The task is to find, among 9 crystals of space group I-4m2, a crystal whose formation energy is -0.444 eV/atom. A deviation of 0.100 eV/atom is allowed. The calculations use PBEsol in VASP 6.6.1, one crystal after another.

Start with what is known. Earlier calculations give the following mean nearest-neighbour distances for the candidates.

```
candidate,mean nearest-neighbour distance (Å)
Bi2AsSeCl,2.98
Al5As3P2,2.41
In3P2N,2.38
Zn2CdS3,2.36
ScTaSiGeO8,1.75
Cd2PbSe3,2.70
TaSi2BiO8,1.74
MgZn2SeS2,2.37
SnSb,3.08
```

Among crystals of space group I-4m2, a larger mean nearest-neighbour distance mostly goes with a higher formation energy. This is known from earlier results, and it guides our choice.

For ScTaSiGeO8, the first candidate, we get -2.755 eV/atom.

The value is below the target. The next candidate should have a larger mean nearest-neighbour distance. We take Cd2PbSe3, whose mean nearest-neighbour distance is 2.70 Å. The result is -0.436 eV/atom.

This matches the target of -0.444 eV/atom, so this crystal is the answer.